Which of 8 crystals that contain cadmium has a formation energy of -1.29 eV/atom, to within 0.05 eV/atom? I answer it with PBE in CP2K, one candidate after another. The mean nearest-neighbour distance of each candidate is known from earlier calculations and appears in the table below.

| candidate | mean nearest-neighbour distance (Å) |
|---|---|
| ZnCd2HgSe4 (P3m1) | 2.62 |
| MnCdO2 (R-3m) | 2.27 |
| Nb2ZnCdO7 (C2) | 1.92 |
| CdSnO3 (R-3) | 2.13 |
| CdPtPb (P-42m) | 2.87 |
| ZnCd2HgSe3S (Pm) | 2.54 |
| Zn6CdHgSe8 (Cm) | 2.51 |
| CdW6SiSe6 (P-6) | 2.69 |

Among crystals that contain cadmium, a larger mean nearest-neighbour distance mostly goes with a higher formation energy, according to earlier results. That guides which candidate I try. For MnCdO2, the first candidate, the formation energy comes out at -1.22 eV/atom. That is too high, so I take a crystal with a smaller mean nearest-neighbour distance next: CdSnO3, whose mean nearest-neighbour distance is 2.13 Å. It gives -1.32 eV/atom. This meets the target -1.29 eV/atom within the tolerance, and the search ends with this crystal.